## Films that contain oxygen: a search by electron affinity

The candidates are 8 films that contain oxygen. The goal is an electron affinity of 2.8 eV, within 0.1 eV. We calculate the electron affinity of one candidate after another, with PBEsol in GPAW. Before these calculations, the structures were relaxed with HSE06.

Earlier calculations give the band gap of each candidate. The table lists them.

| candidate | crystal structure | film | band gap (eV) |
|---|---|---|---|
| ScVO4(101) | I4_1/a | 13.2 Å | 2.56 |
| NbAlO4(010) | P2_12_12 | 9.9 Å | 2.19 |
| Li2O(311) | antifluorite | 13.8 Å | 2.98 |
| TiO2(101) | I4_1/amd | 14.0 Å | 2.31 |
| TeO2(100) | P4_12_12 | 9.7 Å | 2.80 |
| GaHO2(010) | Pnma | 7.4 Å | 2.59 |
| HfO2(110) | P2_1/c | 10.8 Å | 3.89 |
| ZrGe2O6(10-10) | P-31m | 12.7 Å | 2.75 |

Among films that contain oxygen, earlier results link band gap and electron affinity. A larger band gap mostly means a smaller electron affinity. We pick candidates on that basis.

1. First candidate: Li2O(311). Result: 1.2 eV.
2. The result is below the target. We pick a crystal with a smaller band gap. This is TiO2(101), at 2.31 eV. It gives 5.2 eV.
3. The last two results give a straight line. The target lies at a band gap of about 2.71 eV. Of the candidates left, ZrGe2O6(10-10) is closest (2.75 eV). It gives 4.4 eV.
4. This is too high, so we need a larger band gap. TeO2(100) has 2.80 eV. Its result is 2.5 eV.

Answer: none. After four runs, the wanted band gap should fall between 2.75 eV and 2.80 eV. None of the remaining candidates has a band gap in that interval. The nearest result was TeO2(100)'s, at 2.5 eV.